The net spin moment per atom of 8 crystals that contain sodium is to be calculated with PBE in SIESTA, one candidate at a time, until one meets 0.240 μB within 0.010 μB. All structures had previously been relaxed with PBEsol, a different method from the one used for the properties. Earlier calculations provide the density of states near the Fermi level for every candidate, as summarised below.

| candidate | structure | DOS within 0.2 eV of the Fermi level (states/eV per atom) |
|---|---|---|
| Na2MnNiO4 | I-4m2 | 0.27 |
| NaLaTaFeO6 | F-43m | 0.20 |
| Na5NiSO2 | P4/mmm | 0.61 |
| Cs2NaMnF6 | Fm-3m | 0.49 |
| NaMnH4 | Cmmm | 0.20 |
| NaScMn4As4 | C2/m | 0.57 |
| Na2NiGeO4 | P-3m1 | 0.51 |
| NaRu3Si2 | P6/mmm | 0.99 |

Since earlier results for crystals that contain sodium show a higher density of states near the Fermi level mostly accompanying a smaller net spin moment per atom, the search among them relied on this tendency.

1. We begin with NaMnH4, which gives 0.481 μB.
2. With the result too high, the search moves to Cs2NaMnF6, whose density of states near the Fermi level of 0.49 states/eV per atom is higher, and obtains 0.400 μB.
3. The result is above the target, so NaScMn4As4, with a higher density of states near the Fermi level of 0.57 states/eV per atom, is calculated next and gives 0.749 μB.
4. The result for NaScMn4As4 moved away from the target, against the rule of thumb, so the density of states near the Fermi level is not all that counts. The search continues. Since the result lies above the target, we turn to a crystal with a higher density of states near the Fermi level, namely NaRu3Si2 (0.99 states/eV per atom), which yields 0.241 μB.

That places it within the tolerance, and the search concludes after four runs.